Finding the biaxial strain in the (0001) plane that gives ZrTi2Ta2VC6 (P3m1) a wanted mean nearest-neighbour distance

Here we search for the biaxial strain in the (0001) plane that gives ZrTi2Ta2VC6 (P3m1) a mean nearest-neighbour distance of 2.1643 Å, within 0.0020 Å, using PBEsol in GPAW 26.7.0. Keep in mind that runs can be done at -3, -2, -1 and 0 % and nowhere in between.

At 0 %, the first result is 2.1762 Å. So far the result is too high. We know that stretching a crystal usually moves its atoms apart, so we move to −1 % and get 2.1655 Å. The result is within the tolerance, so no more runs are needed. The search took two runs.